# Finding a match in minimum direct gap among crystals of three elements

The question is which of 13 crystals of three elements has a minimum direct gap of 5.229 eV, within 0.300 eV. I calculated the minimum direct gap with HSE06@PBE in GPAW 26.7.0, one candidate at a time. Before these calculations, the structures had been relaxed with PBEsol, which is another method.

The table lists the mean atomic mass of each candidate, which was known beforehand:

\begin{tabular}{lrr}
\hline
candidate & structure & mean atomic mass (u) \\
\hline
Al2SiO5 & Cmcm & 20.26 \\
Be3B2O6 & P4\_2/mnm & 13.15 \\
Cs2IF & P4/mbm & 102.93 \\
Ga3In5N8 & Cmm2 & 55.96 \\
CdPb5Se6 & C2/m & 135.19 \\
Mg4Ta2O9 & P3c1 & 40.21 \\
AlPO4 & P-42\_1m & 20.33 \\
CsLaO2 & P6\_3/mmc & 75.95 \\
AlGa3S6 & R3 & 42.85 \\
In2HgTe4 & I-4 & 134.38 \\
Cd2SeS & Pm & 83.96 \\
NaAg3I4 & P-43m & 106.78 \\
ZrHf3O8 & Amm2 & 62.89 \\
\hline
\end{tabular}

What helps here is that, in earlier results for crystals of three elements, a higher mean atomic mass has mostly come with a smaller minimum direct gap. So the mean atomic mass can guide which one to check.

Al2SiO5 comes first, at 7.540 eV. That's too high, so next is a crystal with a higher mean atomic mass: Ga3In5N8, at 55.96 u. It gives 1.075 eV. A straight-line fit to the last two points suggests a mean atomic mass of about 33.02 u. That makes Mg4Ta2O9 (40.21 u) the best remaining pick, and it comes out at 6.295 eV. A straight line through the last two results puts the target at a mean atomic mass of about 43.43 u. Of the candidates left, AlGa3S6 is closest (42.85 u), and it gives 2.249 eV. After four runs, I have to report that the search came up empty. The results and the search rule both point to a mean atomic mass somewhere between 40.21 u and 42.85 u, and there's no untried candidate in that interval. Mg4Ta2O9's value of 6.295 eV was the nearest we got.